### An ionisation energy target and a screen of films with (110) faces that contain sulfur

Here the task is to pick, out of 11 films with (110) faces that contain sulfur, one whose ionisation energy is 5.26 eV, within 0.07 eV. Each candidate is run separately with r2SCAN in VASP. Structures came from an earlier relaxation with PBE.

For each candidate, the band gap is available from earlier calculations:

```
candidate       crystal structure                     film  band gap (eV)
AlCuS2(110)                 I-42d                    9.4 Å            1.7
CuInS2(110)                 I-42d                    7.9 Å            0.9
ZnS(110)              zinc blende                    5.8 Å            2.9
BaS(110)                rock salt                    6.8 Å            1.5
PbS(110)                rock salt                    4.2 Å            2.1
Si7Te2S12(110)                  –  14 Å, Te at the surface            1.9
InAgS2(110)                 I-42d                    4.2 Å            2.3
HfPtSe2S2(110)               Imm2                   15.8 Å            0.4
Si4SO7(110)                     –   12 Å, S at the surface            3.6
SnPb2S3(110)               I4/mmm                   11.9 Å            1.4
Cd5Te3S2(110)                   –   12 Å, S at the surface            1.2
```

To pick the next candidate, it helps that earlier results for films with (110) faces that contain sulfur show the ionisation energy mostly rising with the band gap: a larger band gap tends to mean a higher ionisation energy. For Cd5Te3S2(110), the first candidate, the calculation gives 5.65 eV. To bring the value down, CuInS2(110) is next, as its band gap is smaller (0.9 eV). The result is 5.22 eV. Close enough: this is the crystal that was wanted.